Searching among crystals of space group P-3m1 that contain gold for a crystal with a prescribed Young's modulus

The task is to identify, among 8 crystals of space group P-3m1 that contain gold, a crystal whose Young's modulus equals 96.9 GPa within 4.0 GPa. Calculations are performed with PBEsol in Quantum ESPRESSO 7.5 for one candidate at a time.

For each candidate, the formation energy is already known from previous calculations, as the table shows.

| candidate | formation energy (eV/atom) |
|---|---|
| Y3Cu2Au | −0.4392 |
| Sc3AuPt2 | −1.0736 |
| Sc3AuRh2 | −0.8949 |
| KAu3Se2 | −0.3412 |
| CuAuSn2 | −0.1542 |
| CsAu3Se2 | −0.3895 |
| Sc3Au2Pt | −0.9476 |
| Sc3Au2Rh | −0.8477 |

The choice of candidate follows a trend seen in earlier results for crystals of space group P-3m1 that contain gold: where the formation energy is higher, the Young's modulus is mostly lower. We begin with CuAuSn2, and the calculation gives 86.3 GPa. This is too low, so the next candidate should have a lower formation energy. We choose KAu3Se2, whose formation energy is −0.3412 eV/atom, and obtain 21.0 GPa. The calculation for KAu3Se2 does not follow the rule of thumb and leaves the value further from the target. The formation energy is therefore not the sole factor, and the search continues. To raise the value toward the target, a crystal with a lower formation energy is chosen next: Sc3Au2Pt, at −0.9476 eV/atom, which gives 113.3 GPa. By a straight line through the last two results, the target lies near a formation energy of −0.8399 eV/atom. Sc3Au2Rh comes closest among the rest (−0.8477 eV/atom) and gives 100.5 GPa. The crystal therefore matches the target within the tolerance and is the one the search was looking for.